# The biaxial strain in the (100) plane at which Mn2CoCuSb2 (P-4m2) reaches the wanted volume per atom

Our aim was to tune the biaxial strain in the (100) plane until the volume per atom of Mn2CoCuSb2 (P-4m2) came within 0.040 Å³ of 17.068 Å³. All runs were done in VASP 6.6.1 with PBEsol. The calculations could be done at -1.5, 0, +1.5 and +3 % only.

The run at -1.5 % comes out at 16.484 Å³. So far the value is too low. We know that stretching a crystal usually gives it more volume, so the next step was +1.5 %, which gave 17.044 Å³. That lies within the tolerance of the target, so no more runs are needed.